I was looking for one among 16 crystals that contain phosphorus with an effective electron mass of 0.59 mₑ, to within 0.02 mₑ. Each candidate was calculated in turn in SIESTA using PBE. I used structures that had been relaxed beforehand with PBEsol. The table below lists the band gap of each candidate, taken from earlier calculations.

\begin{tabular}{lr}
\hline
candidate & band gap (eV) \\
\hline
Ga4InAs2P3 (R3m) & 0.93 \\
Si2P2S (Cmc2\_1) & 1.33 \\
Ca3AsPO8 (R3m) & 4.35 \\
Al3In3Sb2As3P (P31m) & 0.58 \\
Ga5InP6 (Cm) & 1.54 \\
Ga6SbAsP4 (Cm) & 0.88 \\
SrIn2P2 (P6\_3/mmc) & 0.41 \\
In7AsP6 (Cm) & 0.65 \\
Sc2AlGaP4 (P3m1) & 1.36 \\
LiHgPO4 (Pnma) & 1.89 \\
In2PO5 (P-1) & 2.26 \\
Ga5BP6 (Cm) & 1.21 \\
Mg3AsP (P-42m) & 0.81 \\
Mg3AsP (Cmme) & 0.51 \\
AlB2PN2 (I-4m2) & 1.00 \\
Al2In3P5 (R3m) & 1.26 \\
\hline
\end{tabular}

Among crystals that contain phosphorus, earlier results showed band gap and effective electron mass mostly rising together: a larger band gap usually meant a larger effective electron mass. This guided the choice. The search began with Ga4InAs2P3, for which I got 0.10 mₑ. The result was below the target, so the next candidate needed a larger band gap. I chose In2PO5 (2.26 eV), which gave 0.59 mₑ. That matched the target of 0.59 mₑ within the tolerance, which made this crystal the answer.